The target is a lattice parameter b of 6.259 Å for ZnGeN2 (P2_1/c), with a tolerance of 0.009 Å. The setting varied is the share of Ge replaced by Si. Each run uses PBE in the unnamed plane-wave code. Only the settings 0, 25, 50, 75 and 100 % were available for the runs.

At 50 %, the calculation yields 6.353 Å.
The value exceeds the target. A second run at 0 % is needed to find the direction. It yields 6.449 Å.
By a linear estimate, the target lies at roughly 99 %. The run is made at 100 %, the nearest available setting. It returns 6.264 Å.
This value meets the target of 6.259 Å within the tolerance. The search is complete.